### Searching among crystals of space group P4/mmm for a given bulk modulus

Among 14 crystals of space group P4/mmm, the aim is to find one whose bulk modulus is 59.03 GPa, within 4.00 GPa. Each candidate is calculated in turn with SevenNet-l3i5 using SevenNet 0.13.0. Earlier calculations provide the mean nearest-neighbour distance for all candidates, shown in the table.

```
candidate   mean nearest-neighbour distance (Å)
NaAgSe                                   2.8538
LaSiB12                                  1.8626
Mg2AgAu                                  2.8778
Sr2CaHf3O9                               2.2304
GaInS2                                   2.7312
Ba2TiVO6                                 2.1665
ZrGe2SnO6                                2.1993
Ba2NbBiO6                                2.2833
Mg3ZnO4                                  2.1296
Al4CoCu2Rh                               2.5362
CrW3O12                                  1.9090
Ba2ZrTiO6                                2.2087
Al8CoNi3                                 2.4392
La3Al2RuO9                               2.0730
```

Earlier results for crystals of space group P4/mmm show that those with a larger mean nearest-neighbour distance mostly have a lower bulk modulus. This guides the choice of the next candidate. Starting with Ba2TiVO6, the bulk modulus comes out at 153.37 GPa. Since the value is too high, the search turns to a larger mean nearest-neighbour distance, choosing NaAgSe (2.8538 Å). It gives 36.59 GPa. A linear estimate places the target at a mean nearest-neighbour distance of about 2.7217 Å. The nearest candidate still available is GaInS2, with 2.7312 Å, and its result is 58.29 GPa. This is the crystal the search was looking for, found after three runs.